# Finding among crystals of three elements a crystal with a target minimum direct gap

The target was a minimum direct gap of 2.7 eV, with a tolerance of 0.2 eV, and the candidates were 11 crystals of three elements. Each run used B3LYP in VASP 6.6.1 and covered a single candidate. All crystal structures had been relaxed beforehand with PBEsol.

We already had the mean atomic mass for all candidates, as shown in the table.

| candidate | mean atomic mass (u) |
|---|---|
| ScGaO3 (P6_3/mmc) | 33 |
| Si3Pb3N8 (R3) | 58 |
| Si3GeO8 (C2) | 24 |
| Cd5Se2S3 (R3m) | 82 |
| GaIn3N4 (P-4m2) | 59 |
| NbRuSb (half-Heusler) | 105 |
| LiInTe2 (P3m1) | 94 |
| ScAlO3 (R3c) | 24 |
| BeSeO4 (I-4) | 25 |
| ScInN2 (Cmmm) | 47 |
| Al2CdS4 (spinel) | 42 |

Earlier data on crystals of three elements showed a higher mean atomic mass mostly paired with a smaller minimum direct gap. The next candidate was chosen with this in mind.

1. We began with Si3Pb3N8 and obtained 1.9 eV.
2. Since the value was below the target, the search moved to a lower mean atomic mass with Al2CdS4, at 42 u, which gave 4.0 eV.
3. The linear estimate from the last two runs was a mean atomic mass of about 52 u. Among the crystals left, ScInN2, at 47 u, was nearest, and its calculation gave 2.8 eV.

The result was within the tolerance of the target, which identified this crystal as the one sought.